The task is to find, among 8 crystals that contain indium, one with an elastic constant C44 of 102 GPa ± 3 GPa. Candidates are calculated one after another with PET-OMAD-S in UPET.

The formation energy of each candidate is known from earlier calculations and is listed in the table below.

```json
[
  {"candidate": "GaIn2SbAs2", "structure": "I-4m2", "formation energy (eV/atom)": -0.152},
  {"candidate": "Sc8AlInN10", "structure": "R-3m", "formation energy (eV/atom)": -1.768},
  {"candidate": "InAlSb2", "structure": "P3m1", "formation energy (eV/atom)": -0.080},
  {"candidate": "Y2InN3", "structure": "I4/mmm", "formation energy (eV/atom)": -1.188},
  {"candidate": "In4SbAs3", "structure": "P3m1", "formation energy (eV/atom)": -0.148},
  {"candidate": "Ga3InAsP3", "structure": "P3m1", "formation energy (eV/atom)": -0.303},
  {"candidate": "AlIn2As3", "structure": "P-3m1", "formation energy (eV/atom)": -0.105},
  {"candidate": "In6Sb2AsP3", "structure": "P3m1", "formation energy (eV/atom)": -0.118}
]
```

Earlier results for crystals that contain indium show that those with a higher formation energy mostly have a lower elastic constant C44. This guides the choice of the next candidate.

1. The first candidate is In6Sb2AsP3, with an elastic constant C44 of 21 GPa.
2. The result lies below the target, which points to a lower formation energy. The next candidate is Y2InN3, with −1.188 eV/atom, and it gives 103 GPa.

With this the search is complete. This crystal meets the target of 102 GPa within the tolerance.